The task is to identify, among 12 crystals that contain arsenic, a crystal whose minimum direct gap equals 0.537 eV within 0.080 eV. Calculations are performed with PBE+D3(BJ) in CP2K 2026.2 for one candidate at a time.

The starting point is the volume per atom of the candidates, taken from earlier calculations and given in the following table.

```
candidate	structure	volume per atom (Å³)
AlGaInAs3	Cm	24.7
Ga2AsP	R3m	21.6
Ga3InAs2P2	Amm2	23.0
AlGa2As3	P3m1	23.1
Al5Sb3AsP	R3m	26.0
Al4AsP3	R3m	20.9
Al3In5As4P4	Cm	24.9
As2O3	Fdd2	16.7
In4AsP3	R3m	26.5
AlInAsP	P3m1	24.3
GaAlAs2	R3m	22.9
AlB3As4	P-6m2	19.8
```

The choice of candidate follows a trend seen in earlier results for crystals that contain arsenic: where the volume per atom is larger, the minimum direct gap is mostly smaller.

We begin with Ga2AsP, and the calculation gives 0.874 eV.

To bring the value down toward the target, a crystal with a larger volume per atom is chosen next: GaAlAs2, at 22.9 Å³, which gives 0.840 eV.

The result is above the target, so we continue with AlInAsP, a candidate with a larger volume per atom (24.3 Å³), and obtain 1.176 eV.

The calculation for AlInAsP does not follow the rule of thumb and leaves the value further from the target. The volume per atom is therefore not the sole factor, and the search continues. Because the last result is too high, we move to In4AsP3, whose volume per atom of 26.5 Å³ is larger. The calculation yields 0.178 eV.

The straight line through the last two results hits the target near 25.7 Å³ in volume per atom. Of the crystals left, Al5Sb3AsP is nearest, with 26.0 Å³. It comes out at 0.362 eV.

Since the result lies below the target, we turn to a crystal with a smaller volume per atom, namely Al3In5As4P4 at 24.9 Å³. It gives 0.590 eV.

The crystal therefore matches the target within the tolerance and is the one the search was looking for.